To find a crystal with a transverse speed of sound of 2.08 km/s (tolerance 0.06 km/s) among 11 crystals that contain lanthanum, we calculated candidates individually with PET-OMat-S in UPET 0.3.1. Earlier calculations provide the mean nearest-neighbour distance for every candidate, as given below.

| candidate | structure | mean nearest-neighbour distance (Å) |
|---|---|---|
| AcLa | P4/mmm | 3.85 |
| Ca3LaIn4 | I-4m2 | 3.30 |
| La2BiSb | R-3m | 3.29 |
| LaFe2SbO6 | R3 | 2.06 |
| LaMn4In8 | I4/mmm | 2.82 |
| LaInRh2Bi | I4mm | 2.81 |
| LiLaSb2O7 | I-4m2 | 2.06 |
| Li2La2Si2Sn | Cmc2_1 | 2.79 |
| La2In8Co | P4/mmm | 3.08 |
| LaCd2Ge2 | P-3m1 | 2.83 |
| LaTiBi2O6 | R3 | 2.13 |

Among crystals that contain lanthanum, a larger mean nearest-neighbour distance has mostly gone with a lower transverse speed of sound in earlier results. The search was guided by this relation. The first candidate, LaMn4In8, gives a transverse speed of sound of 2.34 km/s. Being too high, the value calls for a larger mean nearest-neighbour distance. For La2BiSb, with 3.29 Å, the result is 1.86 km/s. From the last two results, a straight line meets the target at a mean nearest-neighbour distance of roughly 3.07 Å. Among those left, La2In8Co is nearest with 3.08 Å, and its result is 2.02 km/s. No other candidates were needed, because this crystal meets the target of 2.08 km/s within the tolerance.